Aim: find the share of Ga replaced by Al at which the density of Ga4Bi2SbP (I-42m) reaches 6.255 g/cm³, within 0.070 g/cm³. Calculations with PBEsol in VASP answer this. The choice of setting is limited to 0, 25, 50, 75 and 100 %.

Run 1 is at 75 %. It gives 5.379 g/cm³. This is too low. The direction is not yet known, so a second run is made at 25 %. It gives 6.056 g/cm³. Drawing a straight line through the last two results points to about 10 %. The next run is at 0 %, the nearest possible. It gives 6.403 g/cm³. Between 0 % and 25 % there is no further setting. The target 6.255 g/cm³ lies between their results. Neither is within the tolerance. We report 0 % as the closest, with 6.403 g/cm³. A straight line through the two results gives about 11 %.